In this exercise, we look for the shear strain between [110] and [001] at which BaSrHf2O6 (P4/mmm) has a minimum direct gap of 4.362 eV, to within 0.020 eV. The calculations use r2SCAN in GPAW. In this exercise, calculations are limited to 0, +1.5, +3 and +4.5 %.

Our first run is at 0 %. The result is 4.498 eV.

Our first run sat at the end of the range of settings, and its value came out too high. Only settings on one side remain, so we try +3 % next, which gives 4.315 eV.

One of the runs at 0 % and +3 % is above the target and the other below, so we go to +1.5 % in between. The result is 4.413 eV.

None of the available settings works. The results for the neighbouring settings +1.5 % and +3 % lie on either side of 4.362 eV, each outside the tolerance. The best we can offer is +3 %, at 4.315 eV. A straight line between the two results gives about +2.3 % for the target.

For reference, the following table collects every run from this section in the order they were done.

```
strain (%)  minimum direct gap (eV)
0                             4.498
3                             4.315
1.5                           4.413
```